# Setting the pressure to reach a chosen mean nearest-neighbour distance in NaSn2As2 (R-3m)

For NaSn2As2 (R-3m), we search for the pressure that brings the mean nearest-neighbour distance to 2.715 Å. A result within 0.002 Å counts as a match. The method is PET-OMAD-S, and the program is UPET 0.3.1. Only the following settings are possible for the runs: 0, 1, 2 and 3 GPa.

At 0 GPa, the first run gives 2.763 Å. The value so far is too high. We know that pressure usually brings the atoms closer together. So the next run used 1 GPa. It gave 2.745 Å. From the last two runs, a straight line puts the target near 2.7 GPa. We use 3 GPa, which is nearest. This gives 2.714 Å. So the target of 2.715 Å is met within the tolerance. It took three runs.